The question addressed was which of 13 crystals of space group Pmm2 attains a density of 9.3 g/cm³, within 0.3 g/cm³. The density was calculated successively for single candidates, using PBEsol with VASP 6.6.1. Known values of the mean atomic mass for the candidates are listed as follows.

```
candidate   mean atomic mass (u)
Li2HfTa                       93
ZnHgSeS                       94
Zr3TiSe8                      79
Fe2PdPt                      103
CsGaTeO                       87
CoAg3                         96
CoRhRu2                       91
WMoC2                         76
TaVGe2                        94
Al2InBSbP3                    49
BaTi2PbO6                     54
ZnFeCo2Ni4                    59
GaBAsP                        47
```

Earlier results for crystals of space group Pmm2 show that those with a higher mean atomic mass mostly have a higher density. This is used to guide the choice of candidates. The calculations began with CoRhRu2, whose density came out as 11.9 g/cm³. Since the last result was too high, a candidate with a lower mean atomic mass was taken. For WMoC2 (76 u), 12.3 g/cm³ was obtained. Contrary to the rule of thumb, the result for WMoC2 departed from the target. The mean atomic mass alone is thus insufficient as a guide, and the search was continued. Since the last result was too high, a candidate with a lower mean atomic mass was taken. For ZnFeCo2Ni4 (59 u), 9.2 g/cm³ was obtained. The target of 9.3 g/cm³ is thus met within the tolerance, and the search is concluded after three runs.